**How the pressure can be chosen to give BN (R3m) a set lattice parameter a**

For BN (R3m), we look for the pressure that brings the lattice parameter a to 2.4946 Å, allowing a deviation of 0.0006 Å, and we do so by running r2SCAN+rVV10 calculations in VASP. Here the choice is limited: a run can be performed at 0, 1.5, 3 and 4.5 GPa, and at no other setting.

The search opens with a run at 0 GPa, which gives 2.5021 Å. So far the result is too high. Physics tells us that pressure usually shortens the lattice parameters, and following that hint we move to 3 GPa, where the value comes out at 2.4958 Å. Going on in the same direction, to 4.5 GPa, because the last step did not go far enough, we obtain 2.4930 Å. The search ends without a setting that hits the target. The results for the neighbouring settings 3 GPa and 4.5 GPa bracket 2.4946 Å, but neither lies within the tolerance. Interpolating linearly between them, the target would be reached at about 3.6 GPa, while the closest actual result is that of 3 GPa, 2.4958 Å.

It is helpful to see the whole sequence at once, so the table below gives each run described above in the order in which it was carried out.

```json
[
  {"pressure (GPa)": 0, "a (Å)": 2.5021},
  {"pressure (GPa)": 3, "a (Å)": 2.4958},
  {"pressure (GPa)": 4.5, "a (Å)": 2.4930}
]
```